This search looks for the pressure that brings the volume per atom of ZrTiO4 (P-4m2) to 9.33 Å³ within 0.04 Å³. All runs use PET-OMAD-S+D3(BJ) in UPET. Runs are possible at 0, 5, 10 and 20 GPa only, so the answer has to be one of these settings.

Starting at 5 GPa, the calculation gives 9.92 Å³.

The value so far is too high. Since pressure lowers the volume per atom, the next setting is 20 GPa, which gives 9.35 Å³. This is within the tolerance, and the search ends after two runs.